The target is a shear modulus of 17 GPa, within 4 GPa, among 11 crystals of two elements. We evaluate the candidates singly with PET-MAD-S 1.6 in UPET. Each candidate already has a calculated volume per atom, shown in the table.

```
candidate,volume per atom (Å³)
AgAu (P4/mmm),17.61
Cs2S (P6_3/mmc),38.10
WMo6 (Fmmm),15.84
Tl4C3 (R-3m),19.46
SiGe (wurtzite),21.41
SiGe9 (R3m),22.64
LiGa (Fd-3m),14.75
ZrZn3 (Cu3Au type),16.39
TlBr (rock salt),37.21
RhW (P4/mmm),14.64
CdSb2 (P2_1/m),28.40
```

The search draws on earlier results for crystals of two elements, in which the shear modulus is mostly lower where the volume per atom is larger. Our first calculation, on LiGa, returns 39 GPa. Too high. The next candidate, Tl4C3, has a larger volume per atom (19.46 Å³) and yields 35 GPa. Since the value lies above the target, we choose a larger volume per atom and calculate SiGe9 (22.64 Å³), which gives 38 GPa. With SiGe9, the value moves away from the target despite the rule of thumb. The volume per atom is thus not the only factor, and we go on. Since the value lies above the target, we choose a larger volume per atom and calculate CdSb2 (28.40 Å³), which gives 19 GPa. With this result the search finds its crystal and stops after four runs.